Choosing the biaxial strain in the (10-10) plane that gives SiGe2Sn (R3m) its target density

Which biaxial strain in the (10-10) plane gives SiGe2Sn (R3m) a density of 4.78 g/cm³, within 0.01 g/cm³? Runs with GFN1-xTB in tblite 0.8.0 settle this. The available settings are -1, 0, +1 and +2 %. Runs cannot be performed anywhere else.

Run 1 at +1 %: 4.73 g/cm³. At present the value is too low. It is known that stretching a crystal usually lowers its density, so the search moves to 0 %. This gives 4.78 g/cm³. This falls within the tolerance, which ends the search.